# Which of the crystals of space group P6_222 has the wanted band gap

Question: which of 9 crystals of space group P6_222 has a band gap of 8.4 eV, within 0.3 eV? We calculate the band gap with PBE0@PBE in GPAW, one candidate at a time. All structures were first relaxed with PBEsol. The calculations here then started from them.

Known beforehand, the mean atomic mass of the candidates:

| candidate | mean atomic mass (u) |
|---|---|
| SnO2 | 50.2 |
| BeF2 | 15.7 |
| ZnF2 | 34.5 |
| ZnTe | 96.5 |
| MgF2 | 20.8 |
| ZnSe | 72.2 |
| CdTe | 120.0 |
| CdF2 | 50.1 |
| SiO2 | 20.0 |

Earlier results on crystals of space group P6_222 link the two properties. Where the mean atomic mass is higher, the band gap is mostly smaller, and this guides which candidate to try.

Starting with CdF2, we get a band gap of 6.6 eV. Below target. Next is ZnF2, with a lower mean atomic mass of 34.5 u. Result: 7.5 eV. On a straight line through the last two points, the target needs a mean atomic mass of roughly 18.9 u. Nearest among those left: SiO2, at 20.0 u. It gives 8.2 eV. This crystal meets the condition, and the search ends here.